### Pressure as a means of setting the band gap of MoTe2 (P6_3/mmc)

For MoTe2 (P6_3/mmc), we seek the pressure that brings the band gap to 0.66 eV, allowing a deviation of 0.01 eV. The values come from Quantum ESPRESSO calculations with rev-vdW-DF2. Calculations are available at 0, 0.5, 1 and 1.5 GPa and at no other settings.

We begin at 0 GPa, where the calculation yields 0.70 eV.

Too high a value from the first run, made at the end of the available range, leaves only one direction open. The next run therefore uses 1 GPa and gives 0.63 eV.

The linear estimate from the last two runs is about 0.57 GPa, and the nearest available setting, 0.5 GPa, yields 0.66 eV.

Here the result agrees with the target of 0.66 eV to within the tolerance, and the search closes after three runs.